# Choosing the strain along [0001] under uniaxial stress at which AlGaIn2O6 (P-6m2) attains a required effective hole mass

We want the strain along [0001] under uniaxial stress at which AlGaIn2O6 (P-6m2) has an effective hole mass of 1.93 mₑ, within 0.01 mₑ. To find it, runs are made with optB88-vdW in SIESTA 5.4.2. The calculations use structures that had previously been relaxed with PBEsol. Runs are possible at 0, +0.8, +1.6 and +2.4 % and at no other settings.

The first run, at +0.8 %, gives 1.87 mₑ. Too low, then. Since one run alone does not indicate the direction, we make a second at +2.4 % and obtain 2.01 mₑ. The last two points, joined by a straight line, reach the target at about +1.49 %. The closest available setting, +1.6 %, gives 1.93 mₑ. That is close enough to the target to count, and the search ends here.